### Tuning the lattice parameter a of KLiH2S2 (P-4m2) by pressure

The task in this entry is to find the pressure at which the lattice parameter a of KLiH2S2 (P-4m2) comes to 5.2055 Å, with a tolerance of 0.0300 Å. I use PBEsol in VASP 6.6.1. Only the settings 0, 4, 8 and 12 GPa are open to calculation.

The run at 0 GPa comes first and gives 5.5285 Å. I next try 8 GPa, because the current value is too high and pressure usually shortens the lattice parameters. The run gives 5.0512 Å. On a straight line through the last two runs the target lies at about 5.4 GPa, so I go to 4 GPa, the nearest setting on offer. It gives 5.2243 Å. The result falls inside the tolerance, and I stop the search at this point.